**The biaxial strain in the (0001) plane at which SnSb2Te4 (R-3m) attains a chosen maximum zone-centre phonon frequency without LO shift**

Using VASP with r2SCAN+rVV10, we looked for the biaxial strain in the (0001) plane at which SnSb2Te4 (R-3m) attains a maximum zone-centre phonon frequency without LO shift of 160 cm⁻¹, accepting results within 1 cm⁻¹. Runs are available at -2.4, -1.2, 0, +1.2 and +2.4 % and at no other settings.

Beginning at -1.2 %, we find 173 cm⁻¹.

This is too high, and a single run does not tell us which way to go, so we made a second run at +1.2 %. It gives 164 cm⁻¹.

Following a straight line through the two most recent runs, we expect the target around +2.3 %. At +2.4 %, the nearest available setting, we obtain 160 cm⁻¹.

This meets the target of 160 cm⁻¹ within the tolerance, which concludes the search.